### Search over biaxial strain in the (010) plane for a target density in Ni2Ge (Pnma)

Calculations with CHGNet 0.3.0 in the chgnet package serve to locate the biaxial strain in the (010) plane at which Ni2Ge (Pnma) reaches a density of 8.91 g/cm³, within 0.01 g/cm³. Only the settings -1.5, -0.75, 0, +0.75 and +1.5 % were available for the runs.

Starting at 0 %, the calculation gives 8.82 g/cm³. The value so far is too low. Since stretching a crystal usually lowers its density, the next setting is -0.75 %, which gives 8.86 g/cm³. Linear estimation from the last two runs gives about -1.69 %. At -1.5 %, the closest setting available, the result is 8.91 g/cm³. With this value inside the tolerance, the search stops after three runs.